Locating the strain along [0001] under uniaxial stress at which K3Au3Sb2 (R-3m) attains a prescribed minimum direct gap

Calculations with PBE in GPAW are used to determine the strain along [0001] under uniaxial stress at which K3Au3Sb2 (R-3m) attains a minimum direct gap of 1.14 eV, to within 0.01 eV. Only the settings -1.5, -0.75, 0, +0.75 and +1.5 % are open to calculation, which means that the value in question has to be located within this fixed set.

We begin at 0 %, where the calculation gives 1.11 eV. The value is below the target, and a single run leaves open which way to go. A further run is therefore made at -1.5 %, with the result 1.05 eV. Drawing a straight line through the last two points, one expects the target near +0.75 %. The run at +0.75 %, the nearest setting to this, yields 1.14 eV. This lies within the tolerance, and the search ends here.